# Tuning the lattice parameter c of Ta2O5 (C2/c) by share of Ta replaced by V

Aim: find the share of Ta replaced by V at which Ta2O5 (C2/c) has a lattice parameter c of 5.3387 Å (tolerance 0.0100 Å). Method: PBEsol, run in the unnamed plane-wave code. The available settings are 0, 25, 50, 75 and 100 %. No runs are possible between or beyond them.

Began at 25 % and got 5.4703 Å. The value is too high, but a single run gives no direction. Tried 75 % next and got 5.3580 Å. Still short of the target after the last step, so further in the same direction, to 100 %. Result: 5.3046 Å. No setting meets the tolerance. 75 % and 100 % are neighbours and the target of 5.3387 Å lies between their results, but neither is close enough. Closest is 75 %, at 5.3580 Å. A straight line between the two reaches the target at about 84 %.